**Tuning BiO2 (C2/c) to a set volume per atom through the strain along [100] under uniaxial stress**

For BiO2 (C2/c), the strain along [100] under uniaxial stress is changed until the volume per atom comes to 14.24 Å³, within 0.01 Å³. Method: r2SCAN. Program: the unnamed code. Runs are available only at -2.4, -1.6, -0.8 and 0 %.

Run 1 at −2.4 % gives 14.11 Å³. The value so far is too low. Since stretching a crystal usually gives it more volume, the next setting is −0.8 %. It gives 14.23 Å³. This meets the target of 14.24 Å³. No further runs.